## YZnPO (R-3m): solving for the biaxial strain in the (10-10) plane at a given strain normal to the plane

Find the biaxial strain in the (10-10) plane for which the strain normal to the plane of YZnPO (R-3m) is -0.57 %, to within 0.10 %. The strain normal to the plane comes from PET-OMAD-S calculations in UPET. The available settings are -1.6, -0.8, +0.8 and +1.6 %. There are no runs at any other setting.

First run, at +1.6 %: -1.11 %. We know that a crystal that is stretched in a plane usually gets thinner across it. With the current value too low, that points to +0.8 %, and the run there gives -0.56 %. That is close enough to -0.57 %, within the tolerance, so the search ends after two runs. For exactly -0.57 %, interpolation between runs gives about +0.815 %.